How to tune the band gap of CdSe (wurtzite) through the thickness of a film with (10-10) faces

Here we search for the thickness of a film with (10-10) faces that gives CdSe (wurtzite) a band gap of 0.935 eV, to within 0.040 eV. The calculations are done with LDA, using GPAW 26.7.0. To answer this, we work with a short list of settings: 3.7, 7.4, 11.1 and 14.8 Å. No other settings can be used for the runs.

The search starts at 7.4 Å, where the result is 1.221 eV. So far the value is too high. To learn which way to move, we need a second point, and we take it at 11.1 Å. The result is 1.044 eV. We are closer now, though not yet there. Continuing the same way to 14.8 Å gives 0.922 eV. This is within the tolerance, so we stop. In total the search needed three runs.